Among 12 crystals that contain magnesium, the aim is to find one with a band gap of 4.91 eV, within 0.20 eV, calculating one candidate at a time with PBE in Quantum ESPRESSO 7.5. The crystal structures had been relaxed beforehand with LDA. Listed below is the mean atomic mass of each candidate, which is already known.

| candidate | mean atomic mass (u) |
|---|---|
| MgZnSi2O6 (R3) | 24.18 |
| MgHfBi2 (R-3m) | 155.19 |
| MgCdS2 (P3m1) | 50.21 |
| MgHfSb2 (R-3m) | 111.58 |
| MgO (rock salt) | 20.15 |
| MgZn4PbS6 (R3m) | 57.12 |
| Mg3Zn2Cd3S8 (Pm) | 49.84 |
| MgZnSe2 (P6_3mc) | 61.91 |
| MgZnSn2O6 (R3) | 42.31 |
| MgZnGe2O6 (R3) | 33.09 |
| Mg3Sn (P6_3/mmc) | 47.91 |
| Mg2CdHg2Te5 (I-4m2) | 120.02 |

Among crystals that contain magnesium, a higher mean atomic mass has mostly gone with a smaller band gap in earlier results, and the choice of candidates follows this. A first calculation for MgO yields 5.13 eV. To bring the value down, the next candidate is MgZnSi2O6, whose mean atomic mass is higher at 24.18 u. The result is 4.93 eV. With this result inside the tolerance, the search among crystals ends after two runs.